Step by step: screening crystals of space group P3m1 for their band gap

We want to find, among 13 crystals of space group P3m1, a crystal with a band gap of 1.806 eV, allowing 0.070 eV either way. The band gap is calculated for one candidate after another with AM05 in Elk. Before these calculations, the crystal structures had been relaxed with a different method, PBE. For every candidate, the mean atomic mass is already known. The table lists it.

```
candidate,mean atomic mass (u)
MnHgS2,79.9
InAlSb2,96.3
InAlN2,42.5
In2SbP,95.6
ScAlInN3,38.1
YScInN3,48.5
YScGaN3,40.9
ZnHgS2,82.5
MgZnO2,30.4
YScAlN3,33.8
AlIn2As3,80.2
AlGa2N3,34.7
SiGe2Sn3,88.2
```

Among crystals of space group P3m1, earlier results show that the band gap is mostly smaller when the mean atomic mass is higher. This guides our choice of candidate.

1. We start with YScAlN3. The calculation gives 0.280 eV.
2. Since the value falls short, we look for a lower mean atomic mass. MgZnO2 has 30.4 u, and its result is 1.772 eV.

This crystal matches the target closely enough, and the search is complete.